### Which of the crystals that contain silicon has the wanted mean nearest-neighbour distance

The question is which of 12 crystals that contain silicon reaches a mean nearest-neighbour distance of 2.57 Å within 0.03 Å. Each candidate gets its own SevenNet-l3i5 calculation in SevenNet. I already have the mean atomic mass for all candidates, as follows.

| candidate | structure | mean atomic mass (u) |
|---|---|---|
| TiSiO4 | C2 | 23.32 |
| HfTi3Si8 | C222 | 45.56 |
| Pt4Si3Ge | Pm | 117.15 |
| TiSiSnC | P3m1 | 51.67 |
| ZnAg2SiS4 | Pmn2_1 | 54.68 |
| Zr2TiSiO8 | I-4m2 | 32.20 |
| YRu2Si2 | I4/mmm | 69.44 |
| SiSnC2 | P3m1 | 42.70 |
| Ru2Si3 | P-4c2 | 57.28 |
| La2MgSiO6 | R-3 | 42.62 |
| Co3PdSi8 | Cmmm | 42.32 |
| CoNiMoSi6 | I4mm | 42.45 |

In earlier results for crystals that contain silicon, the mean atomic mass and the mean nearest-neighbour distance mostly rise together, with a higher mean atomic mass usually meaning a larger mean nearest-neighbour distance. This guides my choice. I start with ZnAg2SiS4, which gives 2.27 Å. Too low, so I move to a higher mean atomic mass and pick Ru2Si3 (57.28 u). The result is 2.34 Å. The value falls short, so the next candidate is YRu2Si2, with the higher mean atomic mass of 69.44 u. I get 2.54 Å. I stopped here, since this crystal fits the target of 2.57 Å.